The task is to find the share of P replaced by N that brings the density of GaP (zinc blende) to 4.329 g/cm³, within 0.080 g/cm³. Calculations with PBEsol in VASP answer it. We restrict the search to 0, 25, 50, 75 and 100 %, since the setup allows runs at these settings only.

We begin with a run at 100 %, which gives 6.118 g/cm³. At the outermost setting the first run gives a value that is too high. The remaining candidates all lie on one side, and the next run, with 50 %, gives 4.981 g/cm³.

Drawing a straight line through the last two results, we expect the target at about 21 %. The closest setting we can use is 25 %, which gives 4.548 g/cm³. Still short of the target, we push further to 0 %, which gives 4.161 g/cm³. The target of 4.329 g/cm³ lies between the results for 0 % and 25 %, two neighbouring settings, but neither result falls within the tolerance. The closest is 0 %, with 4.161 g/cm³. A straight line between the two results reaches the target at about 11 %.